Using r2SCAN in GPAW 26.7.0, we calculate the density of 12 crystals of space group P6_3mc one at a time until we find one at 7.77 g/cm³, within 0.30 g/cm³.

To guide the choice, the table gives the mean atomic mass of every candidate, which we already have.

```
candidate  mean atomic mass (u)
ScAuC                        85
MoN                          55
HfSiC2                       58
SiGe                         50
ZrHfRe4                     169
ScAlAu                       90
LuAuGe                      148
Hg2TeS                      140
CuS                          48
NaSnSb                       88
TiRuCN                       44
TiSi2C3                      23
```

Within crystals of space group P6_3mc, earlier results link a higher mean atomic mass to a higher density in most cases. This relation shapes the choice of candidates.

We started with LuAuGe, which gives 12.31 g/cm³. That is too high, so the next candidate should have a lower mean atomic mass. We chose NaSnSb, whose mean atomic mass is 88 u, and it gives 4.59 g/cm³. This falls short of the target. A candidate with a higher mean atomic mass is needed, and Hg2TeS, with a mean atomic mass of 140 u, gives 7.56 g/cm³. That matches the target of 7.77 g/cm³ within the tolerance, and the search ends after three runs.